At which share of Li replaced by Na does the lattice parameter a of LiNbO3 (R3c) come to 5.51 Å within 0.02 Å? This was determined from a series of SevenNet-l3i5 calculations performed with SevenNet. Runs are available at 0, 25, 50, 75 and 100 % and at no other settings.

Starting at 0 %, we obtain 5.22 Å. Since the first run was made at an extreme setting and the value obtained was too low, the remaining settings all lie on one side. Of these, 50 % is the next, and it gives 5.42 Å. A linear estimate based on the last two points places the target near 72 %. We therefore ran at 75 %, the closest setting available, and obtained 5.50 Å. This meets the target within the tolerance, and the search is therefore complete.